### Screening films with (111) faces for a target surface energy

Which of 11 films with (111) faces has a surface energy of 1.6 J/m², within 0.1 J/m²? The candidates are calculated one by one with PBEsol in VASP. The following table lists the mean nearest-neighbour distance of the candidates, taken from earlier calculations.

```
candidate      crystal structure    film  mean nearest-neighbour distance (Å)
Nb(111)                      bcc   8.5 Å                               2.6728
Ni2Si(111)          antifluorite   9.1 Å                               2.2446
NiAu3(111)            Cu3Au type   6.8 Å                               2.7293
Ni3Pt(111)            Cu3Au type   4.2 Å                               2.4761
Al3Ag(111)            Cu3Au type   9.3 Å                               2.8235
LuIn3(111)            Cu3Au type   5.2 Å                               3.0175
Ti2Ni(111)          antifluorite  16.7 Å                               2.4829
Cs2TiCl6(111)              Fm-3m  11.8 Å                               2.6076
In(111)                      bcc  10.7 Å                               3.0815
Li2Te(111)          antifluorite  11.2 Å                               2.7512
LaB6(111)                  Pm-3m   7.2 Å                               1.8268
```

Within films with (111) faces, earlier results show a lower surface energy mostly accompanying a larger mean nearest-neighbour distance, which guides the selection. A first calculation for LuIn3(111) yields 0.9 J/m². As the value falls short of the target, the next candidate is chosen with a smaller mean nearest-neighbour distance. This is NiAu3(111) (2.7293 Å), which yields 1.2 J/m². A straight line through the last two results puts the target at a mean nearest-neighbour distance of about 2.3450 Å. Ni2Si(111) comes nearest among those left, at 2.2446 Å. It gives 1.6 J/m². This identifies the crystal sought, after three runs.